Here the task is to find which thickness of a film with (001) faces gives LiH (rock salt) a minimum direct gap of 2.780 eV, within 0.060 eV, and PBE calculations in VASP do the work. Now, runs can be done at 4, 10.1, 16.1 and 22.1 Å, but not at any other setting.

The first run is at 4 Å, and it comes out at 3.748 eV.

The first run lay at the limit of the available settings, and its value is too high. Of the settings left, 16.1 Å is taken next. The result is 2.631 eV.

Now we know the target sits between 4 Å and 16.1 Å, so we try 10.1 Å, which lies between them, and get 2.806 eV.

That is close enough, and with three runs made the search is finished.

The following table lists each of these runs, from the first one to the last.

<table>
<tr><th>thickness (Å)</th><th>minimum direct gap (eV)</th></tr>
<tr><td>4</td><td>3.748</td></tr>
<tr><td>16.1</td><td>2.631</td></tr>
<tr><td>10.1</td><td>2.806</td></tr>
</table>